The task is to find the strain along [0001] under uniaxial stress at which TiSiC2 (R3m) has a band gap of 1.173 eV, within 0.005 eV. The runs use PBEsol in Quantum ESPRESSO 7.5. The crystal structures were relaxed beforehand with a different method, PBE. Runs can be made only at -2, -1, 0, +1 and +2 %. Settings in between cannot be run.

At 0 %, the first run gives 1.220 eV. Too high. A single run cannot tell which way to go. The next run is at +2 %: 1.173 eV. The result is close enough to the target 1.173 eV. No further run is needed.